In this section I look among 10 elemental crystals for one whose elastic constant C12 is 19.06 GPa, to within 2.00 GPa. Each candidate was calculated in turn with PBE+D3(BJ), using CP2K.

I begin with the volume per atom of the candidates, known from earlier calculations and given in the table below.

| candidate | structure | volume per atom (Å³) |
|---|---|---|
| Mg | bcc | 22.4 |
| C | diamond | 5.6 |
| Ge | diamond | 23.3 |
| Al | fcc | 15.7 |
| Ba | bcc | 61.8 |
| Na | bcc | 34.8 |
| Sn | diamond | 36.0 |
| Ca | bcc | 41.7 |
| Se | P3_121 | 24.3 |
| Sn | I4/mmm | 27.3 |

Earlier results for elemental crystals show that those with a larger volume per atom mostly have a lower elastic constant C12. I use this to guide the choice of the next candidate. I began with Ba, for which the elastic constant C12 comes out as 8.14 GPa. Too low. The next choice is therefore Ca, with a smaller volume per atom of 41.7 Å³. Its result is 18.67 GPa. This is the crystal I was looking for, so the search ends here, after two runs.